# Mean nearest-neighbour distance screening across crystals of space group Pm

Question: which of 14 crystals of space group Pm has a mean nearest-neighbour distance of 2.3487 Å, within 0.0400 Å? The mean nearest-neighbour distance is calculated with r2SCAN in VASP 6.6.1, one candidate at a time. Candidates and their known mean atomic mass:

\begin{tabular}{lr}
\hline
candidate & mean atomic mass (u) \\
\hline
K2Y2S3O & 46.02 \\
Y2ScIn5N8 & 56.81 \\
TaNbP2O10 & 35.41 \\
AlIn5Sb4As2 & 103.16 \\
Mg4Cd4Te5Se3 & 88.86 \\
Zr4GeSb7 & 107.49 \\
Mg3ZnSe2S2 & 45.04 \\
Al2In3AsPN3 & 54.63 \\
Al5Ga3N8 & 28.51 \\
Si3C3N8 & 16.60 \\
Al2GaInSb2As2 & 78.98 \\
Nb2Mo2SeS5 & 61.70 \\
Ba4Ge2Te3Se4S & 101.81 \\
MgZn3S4 & 43.59 \\
\hline
\end{tabular}

In earlier results for crystals of space group Pm, mean atomic mass and mean nearest-neighbour distance mostly rise together, with a higher mean atomic mass corresponding to a larger mean nearest-neighbour distance. Candidates are chosen accordingly.

1. The search begins with Zr4GeSb7, for which the calculated mean nearest-neighbour distance is 2.9444 Å.
2. The value is above the target. The next candidate, Nb2Mo2SeS5, has a lower mean atomic mass (61.70 u) and gives 2.4342 Å.
3. A straight line through the last two results puts the target at a mean atomic mass of about 54.03 u. Of the remaining candidates, Al2In3AsPN3 comes nearest (54.63 u). It gives 2.1263 Å.
4. The straight line through the two latest results reaches the target near a mean atomic mass of 59.74 u. The nearest candidate left is Y2ScIn5N8, at 56.81 u, which gives 2.3146 Å.

This meets the target within the tolerance, and the search among the crystals ends here.